At what pressure does CaMg2Sb2 (P-3m1) reach a density of 4.06 g/cm³, to within 0.03 g/cm³? Calculations with PBEsol in VASP 6.6.1 answer this. The set of possible runs is fixed: 0, 2, 4, 6 and 8 GPa.

At 0 GPa, the first value obtained is 3.96 g/cm³. So far the result is too low, and we know that pressure raises the density. That points to 2 GPa as the next setting. It gives 4.13 g/cm³. The search ends without a match. 0 GPa and 2 GPa are adjacent settings whose results bracket 4.06 g/cm³, yet both fall outside the tolerance. 2 GPa comes closest, giving 4.13 g/cm³. Interpolating linearly between them puts the target at roughly 1.2 GPa.